Using PBE in FLEUR, we calculate the minimum direct gap of ScNbO4 (P-4m2) at several settings of the pressure, looking for the one that gives 2.33 eV within 0.01 eV. Before these calculations, the crystal structures had been relaxed with a different method, PBEsol. Runs are available at 0, 5, 10 and 20 GPa and at no other settings.

Starting at 0 GPa, the calculation returns 2.25 eV. The value from the first run, made at the end of the range, is too low. The remaining settings all lie on one side, so 10 GPa comes next. It yields 2.33 eV. That is within the tolerance, and no further runs are needed.